We look for the strain along [100] under uniaxial stress at which Nb6C5 (C2/m) has a transverse strain of -0.46 %. A difference of 0.06 % is allowed. The runs use PET-OMat-S in UPET. The available settings are -2.4, -1.2, +1.2 and +2.4 %. Runs at any other setting are not possible.

Our first calculation is at +1.2 %. It yields -0.29 %. So far the result is too high. Because a crystal that is stretched in one direction usually shrinks across it, the next setting is +2.4 %. It gives -0.58 %. The search ends without a match. The settings +1.2 % and +2.4 % are next to each other, and -0.46 % lies between their results. Both miss the tolerance. +2.4 % comes closest, at -0.58 %. Linear interpolation between the two gives about +1.9 %.